### Finding the thickness of a film with (10-10) faces that gives NiRu (R-3m) the wanted work function

Let's find which thickness of a film with (10-10) faces brings the work function of NiRu (R-3m) to 4.848 eV, within 0.002 eV. The calculations use PBEsol in VASP. The set of possible runs is limited to 3.7, 4.5, 5.2 and 6 Å.

Starting at 4.5 Å, the result is 4.842 eV. That's under the target, and a single run doesn't show the direction. So we try 3.7 Å, and that gives 4.820 eV. We moved away from the target, so the next run is on the other side, at 6 Å, giving 4.902 eV. We've bracketed the target between 4.5 Å and 6 Å. So we go to 5.2 Å, between the two, and get 4.848 eV. That is within the tolerance, so the search ends here, after four runs.